Choice of the biaxial strain in the (001) plane for a given volume per atom of Ta2Si (I4/mcm)

This section finds the biaxial strain in the (001) plane that gives Ta2Si (I4/mcm) a volume per atom of 15.883 Å³. The tolerance is 0.010 Å³. PET-OMAD-S calculations in UPET are used. Calculations can be done at 0, +0.5, +1 and +1.5 % only.

We start at 0 %. The result is 15.814 Å³. The last result is too low, and stretching a crystal usually gives it more volume. The next setting is +1 %. It yields 15.968 Å³. From a straight line through the last two points, the target lies at about +0.45 %. The run at +0.5 % gives 15.889 Å³. The result meets the target of 15.883 Å³ within the tolerance. The search ends after three runs.

The table below lists all runs in the order they were made.

```
strain (%)  volume per atom (Å³)
0                         15.814
1                         15.968
0.5                       15.889
```